We calculate the static permittivity of 12 crystals with the wurtzite structure one after the other with r2SCAN in the unnamed plane-wave code, until a value lies within 0.20 of 7.34.

For each candidate, the minimum direct gap is known from earlier calculations:

```
candidate  minimum direct gap (eV)
MgTe                         3.163
AlSb                         1.400
BeO                          8.551
ZnS                          2.778
ZnSe                         1.919
BP                           2.902
GaP                          1.740
MgO                          4.219
BAs                          2.430
BN                           8.989
AgBr                         1.562
GaN                          2.351
```

Within crystals with the wurtzite structure, earlier results link a larger minimum direct gap to a lower static permittivity in most cases. Candidates are chosen with this in mind.

1. First, GaP is calculated. Its static permittivity is 11.12.
2. To bring the value down, BeO is chosen for its larger minimum direct gap of 8.551 eV. It yields 6.95.
3. Since the value is below the target, the next candidate has a smaller minimum direct gap: MgO at 4.219 eV, giving 5.76.
4. The result for MgO departs from the expected trend, which shows that the minimum direct gap is only a rough guide. The search proceeds. Since the value is below the target, the next candidate has a smaller minimum direct gap: GaN at 2.351 eV, giving 9.89.
5. A linear estimate from the last two results points to a minimum direct gap near 3.504 eV. The closest remaining candidate is MgTe, at 3.163 eV, with 7.30.

This crystal fits the requirement within the tolerance, which completes the search after five runs.